On the choice of share of Ir replaced by Co that gives Ga3Ir (P4_2/mnm) a desired lattice parameter a

The question here is at which share of Ir replaced by Co the lattice parameter a of Ga3Ir (P4_2/mnm) reaches 6.216 Å, within 0.020 Å, and calculations with PBEsol in VASP are used to answer it. It should be kept in mind that the available settings are restricted to 0, 25, 50, 75 and 100 %, and no calculation can be performed between or beyond them.

We begin at 100 %, where the calculation gives 6.168 Å. The search began at an end of the available settings, where the result proved too low. With every remaining option on the opposite side, the natural next step was 75 %, and it produced 6.244 Å. No available setting gives a result within the tolerance. The target 6.216 Å falls between the results for the neighbouring settings 75 % and 100 %, yet both remain too far from it. Of these, 75 % comes closest, at 6.244 Å. Interpolating linearly between them, the target would be reached near 84 %.